## Searching over the thickness of a film with (11-20) faces for a target mean nearest-neighbour distance in ZnGeN2 (P3m1)

Our question concerns ZnGeN2 (P3m1): for which thickness of a film with (11-20) faces is its mean nearest-neighbour distance equal to 1.8496 Å, within a tolerance of 0.0001 Å? We answer it by calculation, using VASP with PBEsol. It should be kept in mind that runs are possible at 4.8, 6.4, 7.9 and 9.5 Å and at no other settings.

The first run, at 9.5 Å, gives 1.8498 Å. Since the first run sat at the edge of the available settings and its value was too high, the remaining settings all lie on one side. Of these, 7.9 Å is tried next and gives 1.8496 Å. This is within the tolerance of the target, so the search ends here after two runs.